Using MACE-MPA-0 in MACE, we calculate the shear modulus of 13 crystals of space group Cm that contain nitrogen one after another until one reaches 60 GPa within 3 GPa. Earlier calculations report the formation energy of all candidates, and the table below summarises these values.

| candidate | formation energy (eV/atom) |
|---|---|
| Ta3VN5 | −1.069 |
| Zr2HfTi3N6 | −1.738 |
| Si2Ge2SN4O | −0.890 |
| LaY3Si6N8O6 | −2.193 |
| YAl3P2N2 | −0.959 |
| Sc3GaIn2N6 | −0.896 |
| ZrHfTi4N6 | −1.746 |
| Ti2TaN3 | −1.342 |
| Nb3V2N5 | −0.946 |
| CrMoCN | −0.203 |
| ScGa3In2N6 | −0.481 |
| YAl3Ga2N6 | −1.142 |
| YAl4Ga3N8 | −1.027 |

Earlier results for crystals of space group Cm that contain nitrogen show that those with a higher formation energy mostly have a lower shear modulus, and this trend guides the choice among the candidates.

A first calculation for Zr2HfTi3N6 gives 133 GPa. Being above the target, this points to a crystal with a higher formation energy, and ScGa3In2N6, at −0.481 eV/atom, yields 60 GPa. This crystal therefore matches the target of 60 GPa, and the search stops after two runs.